**Which of the films with (100) faces has the wanted work function**

Among 9 films with (100) faces, one with a work function of 4.30 eV, within 0.03 eV, is sought. Calculations with LDA in GPAW are run one candidate at a time.

The mean nearest-neighbour distance of every candidate is known from earlier calculations. We list them below.

```
candidate        crystal structure                    film  mean nearest-neighbour distance (Å)
Si2GeC(100)                 Pmn2_1                   5.0 Å                                1.987
PtGe(100)                     Pnma                   8.6 Å                                2.454
WMo(100)                      Cmmm                   7.8 Å                                2.620
Si3Ge2C(100)                 I-4m2                   7.2 Å                                2.124
NiGe(100)                     Pnma                   5.2 Å                                2.301
NiAs2(100)                    Pnnm                   7.0 Å                                2.254
ZrPt4Si2Ge(100)                  –  7 Å, Zr at the surface                                2.435
MnGaSn(100)                 P4/nmm                   4.0 Å                                2.519
Al5In2(100)                   C2/m                   8.9 Å                                2.800
```

For films with (100) faces, earlier results link the mean nearest-neighbour distance and the work function. A larger mean nearest-neighbour distance mostly means a smaller work function. The choice of candidates follows this rule.

The first candidate is NiGe(100). Its work function comes out at 4.73 eV.

The result is above the target. The next choice is MnGaSn(100), with a larger mean nearest-neighbour distance of 2.519 Å. It gives 4.55 eV.

Since the value is too high, we move to a larger mean nearest-neighbour distance. The candidate is WMo(100) (2.620 Å), which gives 4.35 eV.

This is too high, so the next candidate has a larger mean nearest-neighbour distance: Al5In2(100), with 2.800 Å. It gives 4.28 eV.

Al5In2(100) meets the target with 4.28 eV. This took four runs.